Task: find the biaxial strain in the (0001) plane at which the band gap of Si9Ge (R3m) reaches 0.380 eV, within 0.010 eV. Calculations use AM05 in SIESTA. Relaxation of the structures had been done separately with PBE. No settings other than -2.25, -1.5, -0.75 and 0 % can be run.

At 0 %, the first calculation yields 0.508 eV. With -0.75 %, the next run gives 0.450 eV. This follows from the first run, which used the outermost setting and returned a value that was too high, so only one side of the range was left to search. A straight line through the two latest points meets the target near -1.66 %, so -1.5 % is chosen. Result: 0.377 eV. That meets the target of 0.380 eV within the set tolerance, so no further runs are needed.